Finding the strain along [0001] under uniaxial stress that gives WSi2 (P6_222) a chosen refractive index at 589 nm

The question here is which strain along [0001] under uniaxial stress brings the refractive index at 589 nm of WSi2 (P6_222) to 5.81, with a tolerance of 0.01. The runs were done with r2SCAN (shifted to the HSE06 gap) in VASP 6.6.1. Runs are possible only at the following settings: -1, 0, +1 and +2 %.

Our first run is at -1 %. It yields 5.89. Starting from an extreme setting gave a value that is too high. That leaves settings on one side only, and the next run, with +1 %, gives 5.81. That is within the tolerance, which ends the search after two runs.